The aim is to find, among 8 crystals of the WC type, one with a lattice parameter c of 3.181 Å within 0.010 Å. Candidates are calculated one after the other with vdW-DF-cx in VASP 6.6.1.

Each candidate's mean atomic mass is known beforehand and is given here.

| candidate | mean atomic mass (u) |
|---|---|
| RuMo | 98.5 |
| MoP | 63.5 |
| WN | 98.9 |
| MoN | 55.0 |
| TaN | 97.5 |
| VN | 32.5 |
| HfN | 96.2 |
| NbN | 53.5 |

Since earlier results for crystals of the WC type mostly pair a higher mean atomic mass with a larger lattice parameter c, the candidates are chosen accordingly.

1. Starting with NbN, the result is 2.865 Å.
2. Below the target, the search moves to a higher mean atomic mass and takes MoP (63.5 u). This gives 3.186 Å.

This result lies within the tolerance, so this crystal is the one looked for.